This section follows a search among 10 crystals of space group R-3m that contain phosphorus for a density of states near the Fermi level of 0.22 states/eV per atom, within 0.01 states/eV per atom, in which the candidates are calculated one at a time with PBEsol in GPAW 26.7.0. Earlier calculations provide the mean nearest-neighbour distance for every candidate, as collected below.

```
candidate  mean nearest-neighbour distance (Å)
Ba2P                                     3.145
Al2AsP                                   2.550
SnP3                                     2.343
CuPTe2                                   2.735
Cu6AsP3                                  2.307
NaTaP2                                   2.609
GeP3                                     2.296
Cu2PSe                                   2.424
K4CuP2                                   2.804
Hf2PC                                    2.397
```

Previous calculations on crystals of space group R-3m that contain phosphorus indicate that the density of states near the Fermi level is mostly higher where the mean nearest-neighbour distance is larger. This relation, limited to crystals of space group R-3m that contain phosphorus, is used to choose the next candidate.

For the first candidate, Ba2P, the density of states near the Fermi level is found to be 0.67 states/eV per atom. Being too high, this points towards a smaller mean nearest-neighbour distance. The candidate Hf2PC, with a mean nearest-neighbour distance of 2.397 Å, gives 0.30 states/eV per atom. To bring the result down, a crystal with a smaller mean nearest-neighbour distance is chosen, namely GeP3 at 2.296 Å, and it yields 0.22 states/eV per atom. This meets the target 0.22 states/eV per atom within the tolerance, and the search among the crystals concludes after three runs.